For Mg5CdO6 (C2/m), we seek the biaxial strain in the (001) plane at which the density comes to 4.504 g/cm³ within 0.010 g/cm³, using PET-MAD-S 1.6 calculations in UPET. Calculations are available only at -0.75, 0, +0.75 and +1.5 %, so the answer must be chosen from these settings.

The search begins at 0 % with a value of 4.583 g/cm³. It is known that stretching a crystal usually lowers its density. The present value is too high, so the search moves to +1.5 % and obtains 4.479 g/cm³. Since the runs at 0 % and +1.5 % bracket the target, +0.75 % is tried next and gives 4.530 g/cm³. The search ends without a match. Neighbouring settings +0.75 % and +1.5 % give results on either side of 4.504 g/cm³, neither within the tolerance. Of the two, +1.5 % comes closest with 4.479 g/cm³. Interpolating linearly between them gives about +1.13 % for the target.

All runs discussed so far are collected in the following table in chronological order.

| strain (%) | density (g/cm³) |
|---|---|
| 0 | 4.583 |
| 1.5 | 4.479 |
| 0.75 | 4.530 |